Goal: a volume per atom of 20.577 Å³ (within 0.020 Å³) for Mg2PtPb (P6_3/mmc), reached by changing the pressure. Calculations were done with WC in SIESTA. Runs were only possible at 0, 0.5, 1 and 2 GPa.

We started at 0 GPa, which gave 20.828 Å³. Because pressure lowers the volume per atom and the last result was too high, the next setting followed directly: 0.5 GPa. Its run gave 20.693 Å³. Following a straight line through the last two points, the target should be reached near 0.93 GPa. We used 1 GPa, the nearest available setting, and obtained 20.565 Å³. This was close enough to 20.577 Å³, which ended the search after three runs.